At what biaxial strain in the (001) plane does the maximum zone-centre phonon frequency without LO shift of CuCl2 (C2/m) come to 296.0 cm⁻¹, within 0.7 cm⁻¹? To find out, calculations were run with PET-OMat-S+D3(BJ) in UPET 0.3.1. Calculations are available only at the settings -3, -2, -1 and 0 %.

At 0 %, the first calculation yields 291.3 cm⁻¹.
The result of the first run, made at an end of the range, is too low. Only settings on one side are left, and -1 % comes next, giving 296.2 cm⁻¹.
The result falls within the tolerance, which ends the search after two runs.
Interpolation between the runs suggests that 296.0 cm⁻¹ is reached precisely at about -0.96 %.